The target is a transverse strain of 0.373 % for TaMoC2 (P4/mmm), with a tolerance of 0.040 %. We vary the strain along [110] under uniaxial stress and calculate each setting with r2SCAN+D3(BJ) in the unnamed code. The choice is limited to -2, -1, +1 and +2 %. Runs at other settings are not possible.

The search begins at +1 %, with a result of -0.172 %. The result so far is too low, and a crystal that is stretched in one direction usually shrinks across it. On that basis the search continues with -1 %, which returns 0.182 %. Following a straight line through the last two runs leads to roughly -2.1 %. The closest available setting, -2 %, yields 0.370 %. This meets the target of 0.373 % within the tolerance, so no further runs are needed.